Which of 13 crystals that contain aluminium has an elastic constant C33 of 176 GPa, within 7 GPa, is determined with SevenNet-0 in SevenNet 0.13.0, the elastic constant C33 being calculated for one candidate at a time.

Earlier calculations give the following values of the mean nearest-neighbour distance for the candidates.

| candidate | structure | mean nearest-neighbour distance (Å) |
|---|---|---|
| Al4CoAgRu2 | R-3m | 2.491 |
| Al2GaBSb4 | P3m1 | 2.544 |
| AlGa2InSb4 | R3m | 2.716 |
| Ti2NbAlC2 | P3m1 | 2.260 |
| ScAl2InO6 | R3 | 1.937 |
| AlInO3 | R3 | 1.971 |
| YScAl2O6 | R3 | 1.948 |
| ScZnAlO4 | R3m | 1.948 |
| Mn4AlGaC2 | P-6m2 | 2.126 |
| CaAl2SnO6 | R-3 | 1.963 |
| YAlIn2O6 | R3 | 2.034 |
| Al4SbAsP2 | P-42m | 2.437 |
| Al2Ga3InSb6 | P3m1 | 2.707 |

It is known from earlier results for crystals that contain aluminium that the elastic constant C33 is mostly lower when the mean nearest-neighbour distance is larger. The search is directed accordingly. As the first candidate, Al4SbAsP2 is calculated, and its elastic constant C33 comes out as 108 GPa. This is too low, so a crystal with a smaller mean nearest-neighbour distance is taken next: Mn4AlGaC2, with 2.126 Å. It gives 174 GPa. The target is met by this crystal, so no further candidates are examined.